**Matching a desired density within a set of crystals that contain carbon**

Our question is which of 12 crystals that contain carbon has a density equal to 3.45 g/cm³, within a tolerance of 0.50 g/cm³. We answer it by calculating one candidate at a time, with PBE+D3(BJ) in VASP.

We already know the mean atomic mass of all candidates. It is listed below.

```
candidate  structure  mean atomic mass (u)
H23C2NO10         P1                     6
WC         rock salt                    98
CaBeBC          P3m1                    18
C4N            Im-3m                    12
C3N               Cm                    13
Zr12C             P1                    85
HCBr3           P6_3                    51
CS3            Im-3m                    27
WC              Cmmm                    98
NbC        rock salt                    52
Y2CF2          P-3m1                    46
H16CO7            P1                     6
```

Within crystals that contain carbon, earlier results show that the density is mostly higher when the mean atomic mass is higher. This observation guides the choice that follows. To begin with, we calculate NbC and find a density of 7.93 g/cm³. The result lies above the target. We therefore turn to CS3, which has a lower mean atomic mass of 27 u, and obtain 3.36 g/cm³. Its value matches the target of 3.45 g/cm³ within the tolerance, so this crystal is the one we sought.